Choosing among crystals that contain rubidium to match a set volume per atom

Which of 9 crystals that contain rubidium has a volume per atom of 18.089 Å³, to within 1.000 Å³? Calculations with PBE in VASP, one candidate at a time, answer this. The table below gives the mean atomic mass of each candidate, which is already known.

\begin{tabular}{lr}
\hline
candidate & mean atomic mass (u) \\
\hline
RbBr (CsCl type) & 82.69 \\
CsRbMg2I6 (P-6m2) & 102.84 \\
RbLaZr2O6 (Amm2) & 50.28 \\
Rb3As (P6\_3/mmc) & 82.83 \\
Rb2SnCl6 (P4/mnc) & 55.82 \\
RbLaZrHfO6 (Amm2) & 59.01 \\
RbHfCuN2 (P-4m2) & 71.10 \\
RbNaF2 (R-3m) & 36.61 \\
Rb2Bi3 (Fmmm) & 159.58 \\
\hline
\end{tabular}

Previous results for crystals that contain rubidium point to a trend: a higher mean atomic mass mostly comes with a larger volume per atom. The search follows this trend.

The first candidate is RbLaZr2O6, and its volume per atom comes out as 14.679 Å³. The value falls short of the target, which points to a higher mean atomic mass. The next candidate is RbLaZrHfO6, with 59.01 u, giving 14.472 Å³. The result for RbLaZrHfO6 has moved away from the target, against the rule of thumb, so the mean atomic mass is clearly not all that counts. The search continues. Since the value is too low, a crystal with a higher mean atomic mass comes next. That is RbHfCuN2, at 71.10 u, and it yields 18.848 Å³. The result meets the target of 18.089 Å³, so this is the crystal we wanted.